Screening crystals that contain magnesium for a target band gap

To find a crystal among 13 crystals that contain magnesium with a band gap of 4.88 eV, within 0.30 eV, the candidates were calculated one by one with r2SCAN+D4, using VASP. These calculations were based on structures that had earlier been relaxed with r2SCAN. The mean atomic mass of each candidate was already known and is listed in the following table.

| candidate | structure | mean atomic mass (u) |
|---|---|---|
| Mg3Zn2CdO6 | P3m1 | 34 |
| MgZnO2 | R3m | 30 |
| Mg5Te3Se2 | Cm | 66 |
| BaMgC2O6 | R-3m | 28 |
| MgZn7Se2S6 | P3m1 | 52 |
| Mg2ZnCd2O5 | Cm | 42 |
| MgZnCd2Te4 | Amm2 | 103 |
| MgCd2HgTe2S2 | Cm | 96 |
| MgF2 | fluorite | 21 |
| MgZn4S5 | I-4 | 45 |
| CaMg3F8 | Pm-3m | 22 |
| MgZnIn2Si2N6 | P1 | 38 |
| MgZnCd2O4 | Amm2 | 47 |

Earlier results for crystals that contain magnesium showed that those with a higher mean atomic mass mostly had a smaller band gap, and this guided the choice of candidates. For the first candidate, Mg2ZnCd2O5, the calculation gave a band gap of 1.31 eV. As the result lay below the target, MgF2 was taken next for its lower mean atomic mass of 21 u, and it gave 7.37 eV. Based on a linear estimate from the last two results, the target corresponded to a mean atomic mass of about 30 u. Next came MgZnO2, the nearest remaining candidate (30 u), which gave 1.99 eV. The value fell short of the target, and CaMg3F8, whose mean atomic mass of 22 u was lower, was calculated next. It gave 7.16 eV. A straight line through the last two results placed the target at a mean atomic mass of about 26 u. Of the remaining candidates, BaMgC2O6 came nearest, with 28 u, and gave 4.70 eV. The search therefore ended with this crystal, which came within the tolerance of the target.